### A crystal of the required maximum zone-centre phonon frequency without LO shift among crystals that contain gallium

Out of 9 crystals that contain gallium, the aim was to find one with a maximum zone-centre phonon frequency without LO shift of 265 cm⁻¹, allowing 10 cm⁻¹. Candidates were calculated one after another with PBEsol in the unnamed plane-wave code. Before the search, we gathered the bulk modulus of each candidate from earlier calculations:

```
candidate    structure  bulk modulus (GPa)
AlGa2In2As5      I-4m2               63.67
Ga4GeSb2Se       I-42m               53.25
YGaN2           P4/mmm              168.47
Ba3Ga2O6        I4/mmm              107.35
GaInS3             R32               86.40
GaIn4Sb3As2         Cm               48.39
Ga3SbAs2          P3m1               61.31
Sc2GaIn2N5        R-3m              200.29
V2GaC              R3m              189.75
```

For crystals that contain gallium, earlier results indicated that a higher bulk modulus mostly went with a higher maximum zone-centre phonon frequency without LO shift. We used this to choose among the candidates.

Starting with Sc2GaIn2N5, we found a maximum zone-centre phonon frequency without LO shift of 621 cm⁻¹. The last value exceeded the target, so GaInS3, with its lower bulk modulus of 86.40 GPa, was calculated next, giving 348 cm⁻¹. Treating the last two results as lying on a straight line suggested a bulk modulus of about 51.77 GPa, so Ga4GeSb2Se, with 53.25 GPa, was calculated next, yielding 258 cm⁻¹. The value was close enough to 265 cm⁻¹, and the search stopped with this crystal.